# Search among crystals that contain nitrogen for a set minimum direct gap

The search covers 12 crystals that contain nitrogen, and ends when a candidate with a minimum direct gap of 2.4 eV, within 0.1 eV, is found. Each optB88-vdW calculation is done in CP2K. The crystal structures were relaxed beforehand with r2SCAN. Each candidate's mean atomic mass is available beforehand and is given in the table.

| candidate | structure | mean atomic mass (u) |
|---|---|---|
| Ga5AsP3N | Imm2 | 53.0 |
| SrC2S2N2 | C2/c | 29.1 |
| Al3InN4 | Cm | 31.5 |
| GaIn4BN6 | Cm | 52.0 |
| Sc5InN6 | C2/m | 35.3 |
| ScGaIn4N6 | Cm | 54.8 |
| TaN | I4_1md | 97.5 |
| YSc2AlN4 | C2/m | 32.7 |
| AlGaIn4N6 | Cm | 53.3 |
| AlGa2N3 | Immm | 34.7 |
| GaB4N5 | R3m | 18.3 |
| Al2GaP2N | P3m1 | 33.3 |

Among crystals that contain nitrogen, a higher mean atomic mass has mostly gone with a smaller minimum direct gap in earlier results. The search uses this to pick the next candidate.

First, YSc2AlN4 is calculated: 1.3 eV. The value is below the target. The next candidate has a lower mean atomic mass: SrC2S2N2, at 29.1 u, which gives 3.9 eV. The result exceeds the target, so a crystal with a higher mean atomic mass is needed. Al3InN4, with 31.5 u, gives 2.4 eV. This is the crystal being sought, so the search ends here.